### Finding the pressure that gives BaCaZr2O6 (P4/mmm) the density I want

The aim is to locate the pressure for which the density of BaCaZr2O6 (P4/mmm) comes to 5.23 g/cm³ within 0.02 g/cm³, using PBE in VASP. The choice is restricted to 0, 2.5, 5 and 10 GPa, since those are the only settings at which runs can be made.

At 0 GPa, the first result is 5.16 g/cm³. At this point the result is too low. We know that pressure raises the density, so the search moves to 5 GPa, and that run gives 5.32 g/cm³. Drawing a straight line through the two most recent points puts the target near 2.2 GPa, so the next run is at 2.5 GPa, the closest setting available, and it yields 5.24 g/cm³. That meets the target within the tolerance, so we can stop here.